The question considered is which of 9 crystals of space group P3m1 reaches a refractive index of 2.223, with a tolerance of 0.050. The refractive index is computed candidate by candidate, with PBEsol in Quantum ESPRESSO. The table below lists, for each candidate, the band gap obtained in earlier calculations.

```
candidate,band gap (eV)
Al2GaP3,1.428
Zn3Se2S,1.332
Al2GaN3,2.933
CsKGeF6,6.029
MgZn5Se6,1.319
CsRbZrF6,7.032
SiSnC2,0.929
Mg2Zn2Se3S,1.784
YAl3N4,2.296
```

Earlier results for crystals of space group P3m1 show that those with a larger band gap mostly have a lower refractive index. This guides the choice of the next candidate.

1. The search starts with CsKGeF6, which gives 1.443.
2. This result is too low. A crystal with a smaller band gap is therefore next. This is Al2GaN3, with a band gap of 2.933 eV. It gives 2.236.

With this result the target of 2.223 is met within the tolerance, and this crystal is therefore the answer.